Among 9 crystals of two elements, we looked for a density of 4.35 g/cm³, within 0.30 g/cm³. The density was computed with PBEsol in the unnamed plane-wave code for one candidate at a time.

The table lists the mean atomic mass of each candidate, which was already known.

```
candidate         mean atomic mass (u)
ZrCu (Cmcm)                         77
Cu3Pt2 (P-3m1)                     116
Y2S3 (Pbcn)                         55
TiSi2 (Immm)                        35
WO3 (R-3c)                          58
Zr4O (Pm-3m)                        76
InCl2 (Pnna)                        62
AlRh (NiAs type)                    65
HfMn2 (P6_3/mmc)                    96
```

We guided the choice by a trend seen in earlier results for crystals of two elements. Those with a higher mean atomic mass mostly show a higher density. The first candidate is WO3. Its density is 7.16 g/cm³. The value is too high. The next candidate, TiSi2, has a lower mean atomic mass of 35 u and gives 4.17 g/cm³. This crystal meets the target of 4.35 g/cm³, and the search ends.